Among 14 films with (11-20) faces, we look for a crystal whose electron affinity equals 4.02 eV within 0.06 eV. Each candidate is calculated in turn with PBEsol+D3(BJ) in GPAW 26.7.0. We use crystal structures that were previously relaxed with PBEsol. Earlier calculations report the band gap of all candidates, and the table below summarises these values.

| candidate | crystal structure | film | band gap (eV) |
|---|---|---|---|
| AlInAs2(11-20) | R3m | 10.4 Å | 0.790 |
| TlAgSe2(11-20) | R3m | 6.5 Å | 0.216 |
| Ga3As2N(11-20) | P3m1 | 3.7 Å | 2.101 |
| AlGaSbP(11-20) | P3m1 | 4.1 Å | 1.560 |
| Ga2AsP(11-20) | P3m1 | 3.9 Å | 1.878 |
| AgBiPI(11-20) | R3m | 4.1 Å | 0.705 |
| Ga2AsN(11-20) | P3m1 | 7.1 Å | 0.634 |
| Al2GaAsP2(11-20) | P3m1 | 5.9 Å | 0.314 |
| Si3SnC4(11-20) | P3m1 | 8.0 Å | 0.290 |
| AlGaSbAs(11-20) | R3m | 12.6 Å | 0.645 |
| MgZn2SeS2(11-20) | P3m1 | 7.8 Å | 2.487 |
| GaCuSO(11-20) | P3m1 | 3.5 Å | 1.517 |
| ZnHgS2(11-20) | P3m1 | 7.9 Å | 1.566 |
| ZnS(11-20) | wurtzite | 5.7 Å | 2.794 |

Among films with (11-20) faces, a larger band gap mostly goes with a smaller electron affinity in earlier results. We use this trend to choose the next candidate.

Starting with Si3SnC4(11-20), we find an electron affinity of 4.73 eV. The value exceeds the target, and we choose GaCuSO(11-20), whose band gap is larger at 1.517 eV. It gives 3.70 eV. Being below the target, this points to a crystal with a smaller band gap, and AlInAs2(11-20), at 0.790 eV, yields 4.35 eV. Search terminated without result. From the results so far and the search rule, the sought crystal should have a band gap between 0.790 eV and 1.517 eV. None of the untried candidates falls in this interval. Closest value obtained: 3.70 eV, for GaCuSO(11-20).